We look for the biaxial strain in the (001) plane at which MnFeCo3Ni3 (P-4m2) has a net spin moment per atom of 1.322 μB, within 0.004 μB, using LDA calculations in FLEUR. A relaxation with PBEsol preceded these calculations and fixed the structures. Calculations are available only at the following settings: 0, +1.2, +2.4 and +3.6 %.

Starting at +1.2 %, the run gives 1.265 μB.

The value is below the target, but the direction is not yet known, so we try +2.4 %. This gives 1.294 μB.

From the last two runs, a linear estimate gives about +3.6 %. The closest available setting, +3.6 %, yields 1.323 μB.

That falls within the tolerance, which ends the search. It took three runs in total.